Calculations with PBEsol in Quantum ESPRESSO are used to find, among 16 crystals of four elements, a crystal with a minimum direct gap of 2.333 eV, within 0.100 eV. The candidates are treated one at a time.

The following table lists the formation energy of the candidates, taken from earlier calculations.

```
candidate	structure	formation energy (eV/atom)
BaSrHf2O6	Pmm2	-3.4655
MgZnCdSe3	P3m1	-0.7895
Mg3ScGaO6	R3m	-2.7402
LiV2HO6	R3	-2.0232
NaLaHf2O6	I-42m	-3.3324
YGaIn2N4	I-4	-0.5059
Li2ZrTeO6	R3	-2.1366
AlGa2BP4	Pm	-0.3038
MnCdGeO4	Imma	-1.3879
SrTi2PbO6	Fm-3m	-2.8310
Y2ScBN4	Cm	-1.3112
AlGaAg2S4	I-4	-0.6456
CsRbGe2I6	Pm	-0.9769
BaHfGe2O7	Imma	-2.3730
La3YAl4O12	Im-3m	-3.3825
Al5GaP4N2	Cm	-0.5998
```

For crystals of four elements, previous results suggest that the formation energy and the minimum direct gap tend to move in opposite directions: those with a higher formation energy mostly have a smaller minimum direct gap. This serves as a guide in the present search.

1. As the first candidate, AlGa2BP4 is calculated, yielding a minimum direct gap of 0.713 eV.
2. This value is too low, so a crystal with a lower formation energy is considered next: LiV2HO6, whose formation energy is -2.0232 eV/atom. It gives 2.236 eV.

The result matches the target of 2.333 eV within the tolerance, so this crystal is identified as the one sought.